Among 11 crystals that contain hafnium, the search is for a crystal with a band gap of 0.409 eV, within 0.030 eV, and the candidates are taken one by one and calculated with rSCAN using GPAW. The geometries were not relaxed anew here, but taken from an earlier relaxation with PBE+D3(BJ).

The mean atomic mass of each candidate is already known and is listed in the table below.

| candidate | structure | mean atomic mass (u) |
|---|---|---|
| ZrHfSe2S2 | P3m1 | 82.0 |
| HfSnS4 | P2/m | 70.9 |
| HfSbCl | P3m1 | 111.9 |
| HfSeS | P6_3mc | 96.5 |
| HfTeS | P3m1 | 112.7 |
| ZrHfTiS6 | R3 | 56.7 |
| HfSe2 | P6_3/mmc | 112.1 |
| ZrHf2Se2S4 | P3m1 | 81.6 |
| HfTeSe | P3m1 | 128.4 |
| ZrHfSe4 | P-3m1 | 97.6 |
| HfTe2 | CdI2 type | 144.6 |

For crystals that contain hafnium, earlier results indicate that a higher mean atomic mass mostly comes with a smaller band gap. This relation is used to direct the search.

The search begins with ZrHfSe2S2, whose band gap comes out as 0.735 eV. With the value too high, the next choice is HfSbCl, which has a higher mean atomic mass of 111.9 u and gives 0.000 eV. Drawing a straight line through the two most recent results places the target near a mean atomic mass of 95.3 u, so HfSeS, the closest of those left at 96.5 u, is calculated next and yields 0.881 eV. A linear estimate based on the last two results suggests a mean atomic mass of about 104.8 u. Of the remaining crystals, ZrHfSe4 (97.6 u) lies nearest to this, and its result is 0.397 eV. The calculation for ZrHfSe4 gives 0.397 eV, close enough to 0.409 eV, and the search therefore stops after four runs.